This section seeks the biaxial strain in the (0001) plane that brings the volume per atom of VMoSe2S2 (P-6m2) to 18.910 Å³, within 0.040 Å³. The calculations are done with PBE+D3(BJ) in VASP. Within this work, runs are possible at 0, +0.8, +1.6 and +2.4 % and at no other settings.

Starting at 0 %, the calculation gives 18.191 Å³. It is known that stretching a crystal usually gives it more volume. With the present value too low, the next run therefore uses +0.8 %, which yields 18.426 Å³. The last two runs, joined by a straight line, place the target at about +2.45 %. At +2.4 %, the nearest setting to that, the result is 18.905 Å³. The tolerance is satisfied at this point, which concludes the search.